The target is a uniaxial stress of −11.298 GPa for TaNbCN (P-6), within 1.000 GPa, and the variable to adjust is the strain along [0001] under uniaxial stress. Each run was a calculation with PET-OMat-S in UPET. For this part of the report, the only settings that could be modelled were -2, -1, +1 and +2 %.

A first run was made at +2 %, and the result is 9.930 GPa.

It is known that more stretching needs more tensile stress. As the result up to this point was too high, this pointed towards +1 %, which gave 4.987 GPa.

The last two runs, joined by a straight line, point to about −2.3 %. At −2 %, the closest setting to that, the value is −11.509 GPa.

This is close enough to −11.298 GPa to meet the tolerance, and so the search ended.